### Matching a required Fermi velocity within crystals that contain nitrogen

Among 10 crystals that contain nitrogen, I looked for one with a Fermi velocity of 2.34 ×10⁵ m/s to within 0.20 ×10⁵ m/s, running PBEsol in VASP 6.6.1 on one candidate after the other. The table lists the mean nearest-neighbour distance for each candidate, as obtained in earlier calculations.

```
candidate,structure,mean nearest-neighbour distance (Å)
Zr2CN,R-3m,2.31
TaMoN2,P-3m1,2.19
In2PN,R-3m,2.48
Ta2CN,P4/mmm,2.20
HgSnN2,R3m,2.11
Zr2CN,P4/mmm,2.31
TiTaN2,P4/mmm,2.14
Cr2CN,P4/mmm,2.03
TiCrN2,Pmm2,2.03
TiAlN2,P3m1,1.92
```

Among crystals that contain nitrogen, a larger mean nearest-neighbour distance has mostly gone with a higher Fermi velocity in earlier results, so the next candidate is chosen accordingly.

The first candidate is TiAlN2, with a Fermi velocity of 1.88 ×10⁵ m/s.

The last result lies below the target. Going to a larger mean nearest-neighbour distance, the choice is TiCrN2 with 2.03 Å, giving 2.47 ×10⁵ m/s.

That is within the tolerance, so this crystal is the one being looked for.